### A hunt through crystals of three elements for a given effective hole mass

The task: find, among 13 crystals of three elements, a crystal whose effective hole mass comes within 0.090 mₑ of 0.572 mₑ. GPAW computes one candidate after the other with revPBE. The atomic positions and cell shapes are relaxed beforehand with PBEsol.

Earlier work has calculated the band gap for all candidates. The table lists them.

| candidate | band gap (eV) |
|---|---|
| Zn2HgTe3 (I-4m2) | 0.6 |
| CsRb3Se6 (Cm) | 0.8 |
| Ga5As3P2 (Cm) | 1.1 |
| Li2SO4 (Cmcm) | 6.5 |
| AlGa2As3 (Imm2) | 1.1 |
| Mg3Te2Se (P-3m1) | 0.6 |
| Al3As2P (Imm2) | 1.5 |
| LaTaO4 (P-4m2) | 2.1 |
| ZnSnO3 (R32) | 1.3 |
| SiSnC2 (P3m1) | 1.7 |
| TlBiI4 (Cmmm) | 0.8 |
| ZrSiC2 (P6_3mc) | 0.5 |
| TlBiBr4 (Cmmm) | 1.2 |

Earlier data on crystals of three elements suggest that the band gap and the effective hole mass rise together: a larger band gap mostly comes with a larger effective hole mass. The choice of candidates follows this. Zn2HgTe3 goes first, with an effective hole mass of 0.123 mₑ. To raise the value, we try Ga5As3P2, with a band gap of 1.1 eV, which is larger. It returns 0.147 mₑ. Too low. We turn to Al3As2P, whose band gap is larger at 1.5 eV, and obtain 0.284 mₑ. Drawing a straight line through the latest two points, we expect the target at a band gap of about 2.3 eV. LaTaO4, with 2.1 eV, is the nearest choice and returns 4.756 mₑ. Too high. We turn to SiSnC2, whose band gap is smaller at 1.7 eV, and obtain 0.501 mₑ. This is the crystal the search is after, found after five runs.